# Search for a specified minimum direct gap among crystals that contain aluminium

Which of 15 crystals that contain aluminium has a minimum direct gap of 2.031 eV, to within 0.100 eV? To answer this, the minimum direct gap is calculated for individual candidates in turn, using r2SCAN in VASP. The crystal structures used here had previously been relaxed with PBE.

The mean atomic mass of each candidate is already known and is listed below.

\begin{tabular}{lrr}
\hline
candidate & structure & mean atomic mass (u) \\
\hline
AlGa3In4N8 & P-4 & 50 \\
NbAlO4 & P-4m2 & 31 \\
AlGaO3 & R3m & 29 \\
Al4InSb4As & R3m & 78 \\
AlGaSbAs & R3m & 73 \\
Al2GaP3 & Imm2 & 36 \\
ScAl6InN8 & R-3m & 27 \\
Al3B3PN5 & P3m1 & 18 \\
AlGaPN & Pmc2\_1 & 35 \\
Al7Sb3As3P & P1 & 58 \\
ScAl3N4 & P-43m & 23 \\
SrZrAl2O6 & P4/mmm & 33 \\
Sc2AlN3 & I-4m2 & 26 \\
Al2TeO6 & P4\_2/mnm & 31 \\
Al4N3F3 & C2 & 21 \\
\hline
\end{tabular}

Previous results for crystals that contain aluminium suggest that a higher mean atomic mass is mostly accompanied by a smaller minimum direct gap. The next candidate is chosen on this basis.

For AlGaO3, the first candidate, the calculated minimum direct gap is 3.470 eV. With the result too high, a candidate with a higher mean atomic mass is selected, namely Al7Sb3As3P at 58 u. It yields 2.008 eV. This crystal meets the target of 2.031 eV within the tolerance and is the one sought.